The biaxial strain in the (100) plane at which the volume per atom of ScMnCo (Amm2) reaches 13.716 Å³, within 0.040 Å³, is sought by calculations with MACE-MPA-0 in MACE. Runs are possible only at the following settings: -2, -1, 0, +1 and +2 %.

The first run, at 0 %, gives 13.892 Å³. The value obtained so far is too high. Since stretching a crystal usually gives it more volume, -1 % was run next, and 13.713 Å³ was obtained. This is within the tolerance, and the search ends after two runs. Interpolated between the calculated points, the setting for exactly 13.716 Å³ is about -0.98 %.